Biaxial strain in its plane as a route to a target film height in As2Te3 (single layer)

For As2Te3 (single layer), the aim is a film height of 6.004 Å, within 0.020 Å, and the biaxial strain in its plane needed for it is sought through calculations with PBE in GPAW. Runs could be performed at 0, +1.2, +2.4 and +4.8 % and at no other settings.

The first run, at 0 %, gives 6.091 Å. With the first run placed at the extreme end of the range and its result too high, the search could only move in one direction. +2.4 % was therefore tried next, giving 5.920 Å. The last two runs, joined by a straight line, point to about +1.2 %. The closest available setting, +1.2 %, gives 6.005 Å. Since this is within the tolerance of the target value, the search was complete after three runs.